The ionisation energy across films with (11-20) faces that contain bismuth: finding a match

Which of 13 films with (11-20) faces that contain bismuth has an ionisation energy of 4.21 eV, give or take 0.10 eV? To answer this, we calculate the ionisation energy of one candidate after another, using PBEsol in Quantum ESPRESSO.

From earlier calculations we know the mean nearest-neighbour distance of each candidate, and these values are collected in the table that follows.

| candidate | crystal structure | film | mean nearest-neighbour distance (Å) |
|---|---|---|---|
| GaInBi2(11-20) | P3m1 | 6.9 Å | 2.779 |
| Na2YBiS4(11-20) | – | 8 Å, Y at the surface | 2.656 |
| Ga5In3Bi2N10(11-20) | – | 8 Å, Bi at the surface | 1.969 |
| Li2NbBiO6(11-20) | R-3 | 7.8 Å | 1.934 |
| GaBiO3(11-20) | R3c | 8.3 Å | 1.933 |
| Na6BiSb(11-20) | P-6m2 | 5.4 Å | 3.066 |
| BiP(11-20) | R3m | 12.2 Å | 2.684 |
| MgTiBi2O6(11-20) | R-3 | 5.6 Å | 1.962 |
| Bi(11-20) | R-3m | 6.8 Å | 2.930 |
| GaInBiSb(11-20) | R3m | 4.5 Å | 2.698 |
| NaBiS2(11-20) | – | 8 Å, Bi at the surface | 2.628 |
| SrBi2O6(11-20) | P-31m | 8.4 Å | 2.114 |
| LiBiO3(11-20) | R-3c | 10.8 Å | 1.953 |

Earlier results for films with (11-20) faces that contain bismuth show that those with a larger mean nearest-neighbour distance mostly have a lower ionisation energy, and we use this to guide the choice of candidates. We begin the search with Na2YBiS4(11-20), obtaining an ionisation energy of 5.06 eV. Too high. A crystal with a larger mean nearest-neighbour distance should bring us closer, so we try Bi(11-20) with 2.930 Å, which gives 4.50 eV. The result lies above the target. Following the rule of thumb, we pick a crystal whose mean nearest-neighbour distance is larger, namely Na6BiSb(11-20) (3.066 Å), and obtain 2.92 eV. After three runs, the search ends without a match. Judging by the results so far and the rule that guided the search, the crystal we want should have a mean nearest-neighbour distance between 2.930 Å and 3.066 Å, yet none of the untried candidates falls in that range. The closest result was that of Bi(11-20), at 4.50 eV.